# Determination of the pressure that yields a target lattice parameter a in K3IO (Pm-3m)

At which pressure does the lattice parameter a of K3IO (Pm-3m) attain 4.9862 Å, within a tolerance of 0.0200 Å? This question is addressed by r2SCAN calculations in GPAW. The available runs are restricted to settings of 0, 2, 4 and 6 GPa.

The first run, at 0 GPa, gives 5.2946 Å. The current value is too high. As pressure usually shortens the lattice parameters, the appropriate next setting is 4 GPa, for which the calculation returned 5.0640 Å. A linear estimate from the last two runs gives about 5.3 GPa. The nearest setting that can be used is 6 GPa, yielding 4.9868 Å. With this result inside the tolerance, the search is complete after three runs in total.